We search 12 crystals of space group C222 for a maximum zone-centre phonon frequency without LO shift of 464.9 cm⁻¹ within 30.0 cm⁻¹, running PBEsol in VASP on one candidate after another.

The following table gives the mean nearest-neighbour distance of the candidates, taken from earlier calculations.

| candidate | mean nearest-neighbour distance (Å) |
|---|---|
| AuPdSn8 | 2.796 |
| W2MoSi6 | 2.556 |
| ZrHfTi2S8 | 2.423 |
| NbMo2Si6 | 2.541 |
| Ti2NbGe6 | 2.649 |
| Ti2TaGe6 | 2.646 |
| Cr2WSi6 | 2.463 |
| ZrTi3O8 | 1.939 |
| Ti2VGe6 | 2.614 |
| ZrHf2O6 | 1.939 |
| HfSi2O6 | 1.657 |
| Ti3GeO8 | 1.908 |

For crystals of space group C222, earlier results link a larger mean nearest-neighbour distance to a lower maximum zone-centre phonon frequency without LO shift in most cases, and the search follows this trend. The first candidate is ZrTi3O8, with a maximum zone-centre phonon frequency without LO shift of 821.4 cm⁻¹. Above target. Next comes ZrHfTi2S8, with a larger mean nearest-neighbour distance (2.423 Å), and the result is 441.9 cm⁻¹. This crystal satisfies the target of 464.9 cm⁻¹ within the tolerance, and the search closes after two runs.